A search was made for the strain along [0001] under uniaxial stress that brought the birefringence of MgZnO2 (R-3m) to -0.044, within 0.001, using calculations with LDA in the unnamed code. Structural relaxation had been carried out separately, with PBEsol, prior to these calculations. The calculations were restricted to -2, -1, 0, +1 and +2 %, and no other settings were available.

Starting at +1 %, the calculation gave a value of -0.030.

Being too high, the result called for a second run, since one run alone did not indicate the direction. At +2 %, the value was -0.023.

A linear estimate from the last two runs placed the target near -1.0 %. The run was made at the closest available setting, -1 %, and gave -0.044.

This value satisfied the tolerance set for the target, and the search finished after three runs in total.